The biaxial strain in the (0001) plane at which SrGaSiH (P3m1) has a band gap of 1.48 eV (tolerance 0.02 eV) is determined from a series of PBE0@PBE calculations with GPAW. The crystal structures were relaxed beforehand with PBEsol. Calculations are available only at -2, -1, 0, +1 and +2 %.

At +1 %, the calculation yields 1.33 eV.

This is too low. The direction of the dependence is not yet known, so a second run is made at +2 %. It gives 1.25 eV.

A straight line through the last two runs reaches the target at about -0.9 %. The nearest available setting is -1 %, which gives 1.48 eV.

This satisfies the tolerance for the target value 1.48 eV, and the search ends after three runs.